Aim of this series: the strain along [001] under uniaxial stress giving SiO2 (rutile) a band gap of 7.505 eV within 0.020 eV, found from runs with HSE06@PBE in GPAW 26.7.0. The crystal structures had been relaxed with PBEsol before these calculations. Only the settings 0, +0.75, +1.5 and +2.25 % were available for runs.

First run at +2.25 %: 7.202 eV. The first run had used a setting at one end of the range, and its result was too low. Only settings on one side were left, so +1.5 % came next. It gave 7.306 eV. From a straight line through the last two points, the target lay at about +0.06 %. At 0 %, the nearest available setting, the result was 7.514 eV. The search ended here, since the result was inside the tolerance. Total: three runs.